Using r2SCAN+D3(BJ)-ATM in the unnamed code, we looked for the biaxial strain in the (010) plane at which the density of B6PN5 (Cm) comes to 3.44 g/cm³, allowing a deviation of 0.01 g/cm³. The available runs are restricted to -2, -1, 0, +1 and +2 %, and intermediate settings were not computed.

Starting at 0 %, we obtain 3.38 g/cm³. It is known that stretching a crystal usually lowers its density. As the value so far is too low, the search turned to -1 %, where the result was 3.44 g/cm³. That is close enough to the target, 3.44 g/cm³, and the search stops here after two runs.